This entry records a search among 16 crystals of space group P3m1 that contain selenium for a lattice parameter a of 4.282 Å, within 0.050 Å. I run optB88-vdW in VASP 6.6.1 for one candidate at a time. Each candidate is listed with its mean atomic mass, known beforehand.

| candidate | mean atomic mass (u) |
|---|---|
| InAuSe2 | 117.4 |
| ZnHgSe2 | 106.0 |
| W2SeS3 | 90.5 |
| HfSeS | 96.5 |
| Mo2SeS3 | 61.2 |
| Ge5SnTeSe5 | 83.7 |
| SnPb5TeSe5 | 139.8 |
| Ga4TeSeS2 | 68.7 |
| GaAuSe2 | 106.2 |
| GeBi3SbSe7 | 114.5 |
| MoSeS | 69.0 |
| ZrSeS | 67.4 |
| Hg3Te2Se | 156.0 |
| GeSeS | 61.2 |
| SnSeS | 76.6 |
| Hf2SeS3 | 88.7 |

Earlier results for crystals of space group P3m1 that contain selenium show that those with a higher mean atomic mass mostly have a larger lattice parameter a. I use this to guide the choice.

The first run, on GeSeS, gives 3.567 Å. Too low, so I move to a higher mean atomic mass and pick GaAuSe2 (106.2 u). The result is 4.260 Å. That matches the target of 4.282 Å, so the search ends here after two runs.